Suppose we need the density of ZrHfNbN3 (P3m1) to be 9.90 g/cm³, to within 0.01 g/cm³. At which strain along [0001] under uniaxial stress does that happen? Calculations with PBEsol in VASP can tell us. For this question, the allowed settings are 0, +1.5, +3 and +4.5 %. A run at any other setting is not possible.

Starting at 0 %, the result is 10.01 g/cm³. So far the value is too high. Since stretching a crystal usually lowers its density, the next setting should lie on the side this points to, so we try +1.5 %. It gives 9.95 g/cm³. Using a straight line through the two latest results, the estimate is about +2.7 %. The closest setting we can use is +3 %, and it yields 9.90 g/cm³. We are now within the tolerance, which ends the search after three runs.